Locating the share of Sb replaced by As at which Al2GaInSb4 (Pm) attains a given mean nearest-neighbour distance

We seek the share of Sb replaced by As at which the mean nearest-neighbour distance of Al2GaInSb4 (Pm) equals 2.5177 Å to within 0.0080 Å. The calculations use PBEsol as implemented in VASP. Runs are limited to 0, 25, 50 and 75 %, and no intermediate settings are available.

A first calculation is made at 25 % and gives 2.5863 Å.

As the result is too high and the direction of change is not yet known, a second calculation follows at 50 %. It yields 2.5512 Å.

A linear estimate from the last two results places the target near 74 %. We therefore run at 75 %, the closest available setting, and obtain 2.5230 Å.

With this, the target of 2.5177 Å is met within the tolerance, and the search stops here.